# Which pressure gives NaCNO (R3m) the wanted density

The target is a density of 2.086 g/cm³ for NaCNO (R3m), within 0.020 g/cm³, and the setting to find is the pressure. The runs used PET-MAD-S 1.6 in UPET 0.3.1. The setup allows runs at 0, 2.5, 5 and 7.5 GPa and at no other settings.

Run one, at 0 GPa: 1.937 g/cm³. The value so far is too low. Since pressure raises the density, the next run was 5 GPa, which gave 2.231 g/cm³. From a straight line through the last two points, the target falls at about 2.5 GPa. At 2.5 GPa, the nearest setting, the result is 2.100 g/cm³. That is close enough to 2.086 g/cm³, so no further runs are needed.

Here are the runs, in the order in which they were made:

```
pressure (GPa)  density (g/cm³)
0                         1.937
5                         2.231
2.5                       2.100
```